Which of 12 crystals that contain gallium has a longitudinal speed of sound of 8.1 km/s, within 0.1 km/s? The longitudinal speed of sound is calculated with PBE in CP2K, one candidate at a time. Before the search, the volume per atom of each candidate is known from previous calculations, as listed below.

```
candidate          volume per atom (Å³)
GaRu (CsCl type)                  13.96
GaCd2CuS4 (I-42m)                 22.74
ScGa2InO6 (P-3m1)                 11.77
AlGaSbP (P3m1)                    25.56
ScGaAu2S4 (P-3m1)                 22.03
GaBO3 (R-3c)                       9.02
GaInP2 (P3m1)                     23.85
ZnGaInTe4 (I-4)                   33.45
Hf2AlGa (Cmmm)                    18.67
Ti2AlGa (Cmmm)                    16.01
Ga2InSbP2 (Imm2)                  25.64
GaP (R-3m)                        21.12
```

The choice of candidate rests on a trend from earlier results for crystals that contain gallium. Those with a larger volume per atom mostly show a lower longitudinal speed of sound.

Starting with ScGaAu2S4, the longitudinal speed of sound comes out as 3.9 km/s. The result is too low. With a smaller volume per atom of 9.02 Å³, GaBO3 is next and gives 8.1 km/s. This crystal is the one sought, and the search ends.